### Candidates from crystals of space group P4/mmm that contain sulfur for a given formation energy

Using MACE 0.3.16 with MACE-MPA-0, candidates among 12 crystals of space group P4/mmm that contain sulfur are calculated one by one until one has a formation energy of -1.15 eV/atom, within 0.06 eV/atom. The table below gives the mean nearest-neighbour distance of the candidates as found in earlier calculations.

\begin{tabular}{lr}
\hline
candidate & mean nearest-neighbour distance (Å) \\
\hline
BaGeSO2 & 2.33 \\
Gd4BiSbS4 & 2.90 \\
K3Ta2NbS9 & 2.63 \\
Mg3ZnS4 & 2.59 \\
TiPbSO2 & 2.25 \\
La2TiAlS6 & 2.53 \\
La2AlGaS6 & 2.53 \\
ZnSnS2 & 2.75 \\
SnPb3S4 & 2.96 \\
Zn4P2S & 2.47 \\
Sc8Te3SO8 & 2.31 \\
Zn2SO & 2.33 \\
\hline
\end{tabular}

Choice of candidate uses a trend from earlier results: among crystals of space group P4/mmm that contain sulfur, those with a larger mean nearest-neighbour distance mostly have a higher formation energy.

Beginning with K3Ta2NbS9 gives -0.96 eV/atom. To bring the value down, Mg3ZnS4 is chosen (mean nearest-neighbour distance 2.59 Å, smaller). Result: -1.19 eV/atom. Match found. The search ends with this crystal.